The task is to find, among 9 antimony-doped crystals, a crystal whose change in volume per atom is 0.793 % to within 0.100 %. Each candidate is calculated separately using Quantum ESPRESSO 7.5 with PBE. Here are the known values of the distance to the site's neighbours for the candidates, taken from earlier calculations.

```
candidate  crystal structure                      defect  mean distance to neighbours (Å)
InMo3Se3              P6_3/m  Sb-doped, cell of 28 atoms                           2.8944
AuSn               NiAs type  Sb-doped, cell of 32 atoms                           2.9265
CoPdO2                  R-3m  Sb-doped, cell of 28 atoms                           2.0427
PbS                rock salt  Sb-doped, cell of 32 atoms                           2.9154
YPtBi           half-Heusler  Sb-doped, cell of 24 atoms                           2.8555
Ca2Mg3Si                R-3m  Sb-doped, cell of 24 atoms                           3.1503
HgTe                  P3_121  Sb-doped, cell of 24 atoms                           2.9593
Si2GeN4                   P1  Sb-doped, cell of 28 atoms                           2.0673
In                       fcc  Sb-doped, cell of 27 atoms                           3.3721
```

For antimony-doped crystals, the change in volume per atom is mostly smaller where the distance to the site's neighbours is larger, according to earlier results. This guided my choice.

The first candidate is Sb-doped InMo3Se3, with a change in volume per atom of 2.201 %. Since the result is too high, I moved to Sb-doped Ca2Mg3Si, whose distance to the site's neighbours is larger at 3.1503 Å. The result is 2.130 %. The value is above the target. I therefore chose Sb-doped In, with its larger distance to the site's neighbours of 3.3721 Å, and got 0.303 %. After three runs, I have not found the crystal I was looking for. From the results so far and the rule behind the search, it should have a distance to the site's neighbours between 3.1503 Å and 3.3721 Å, but none of the candidates I have not yet tried falls in that range. The closest result was that of Sb-doped In, at 0.303 %.